# Progress on finding a wanted volume per atom among crystals that contain aluminium

Which of 11 crystals that contain aluminium has a volume per atom of 14.58 Å³, within 0.20 Å³? We calculate the volume per atom one candidate at a time with CHGNet 0.3.0 in the chgnet package.

The following table gives the known mean atomic mass for each candidate.

```
candidate            mean atomic mass (u)
AlF3 (R-3c)                            21
GaAl3N4 (P-43m)                        26
GaAl3N4 (Pm-3m)                        26
Al2Co (CdI2 type)                      38
La3Al2FeO9 (P4/mmm)                    45
Al5GaSb2As4 (P1)                       62
TaAlO4 (I4_1md)                        45
AlIn3N4 (P3m1)                         53
AlW (Cmmm)                            105
Y3AlN4 (Cmmm)                          44
Sr2AlSbO6 (Fm-3m)                      42
```

For crystals that contain aluminium, earlier results show that the volume per atom mostly rises with the mean atomic mass, with a higher mean atomic mass giving a larger volume per atom. This steers the search.

For Al5GaSb2As4, the first candidate, we get 25.44 Å³. We are above the target and move to a lower mean atomic mass: AlF3, at 21 u, yields 11.74 Å³. We are below the target and move to a higher mean atomic mass: Al2Co, at 38 u, yields 13.58 Å³. To bring the value up, we take Y3AlN4, a crystal with a higher mean atomic mass of 44 u. The result is 13.46 Å³. This time the rule of thumb fails: Y3AlN4 moves the result away from the target. We keep in mind that mean atomic mass is not all that counts and go on. We are below the target and move to a higher mean atomic mass: AlIn3N4, at 53 u, yields 14.67 Å³. The result identifies this crystal as the one sought, which completes the search.